Calculations with r2SCAN+D3(BJ) in the unnamed plane-wave code were run for Li4MgZnSiGeO8 (Pm) to find the pressure giving a change in volume per atom of -5.248 %, within 0.200 %. The available settings were 1.5, 3, 4.5 and 6 GPa, and no runs were made at other values.

The search began with a run at 1.5 GPa and a result of -1.459 %. The opening run sat at one end of the range of settings, and its result was too high. That left settings on one side only, and the run at 3 GPa that followed gave -2.817 %. Drawing a straight line through the last two results gave about 5.7 GPa for the target. The run at 6 GPa, the nearest possible setting, gave -5.267 %. With this result inside the tolerance, the search was complete after three runs.